This search looks for the biaxial strain in the (001) plane that brings the volume per atom of BaCuF4 (Cmc2_1) to 15.216 Å³, to within 0.030 Å³, using PBE calculations in VASP. Only the settings -1.5, 0, +1.5 and +3 % are supported for runs.

The first run, at +1.5 %, gives 15.407 Å³.

−1.5 % is chosen next because the value is too high and stretching a crystal usually gives it more volume. The calculation returns 15.038 Å³.

From the last two runs, a linear estimate places the target at about −0.1 %. At 0 %, the nearest setting available, the result is 15.224 Å³.

This is within the tolerance of the target, and the search ends after three runs.